### Adjusting the pressure to bring SrGeO3 (cubic perovskite) to a target volume per atom

SrGeO3 (cubic perovskite): which pressure gives a volume per atom of 10.605 Å³, to within 0.040 Å³? Calculations with optB86b-vdW in VASP should answer this. Calculations are limited to the settings 0, 5, 10 and 15 GPa.

Run 1, at 5 GPa, gives 11.082 Å³.

10 GPa next, because the value is too high and pressure lowers the volume per atom. Result: 10.823 Å³.

Drawing a straight line through the last two points puts the target near 14.2 GPa. The closest setting on offer is 15 GPa. Result: 10.596 Å³.

That meets the target of 10.605 Å³ within tolerance. No further runs needed.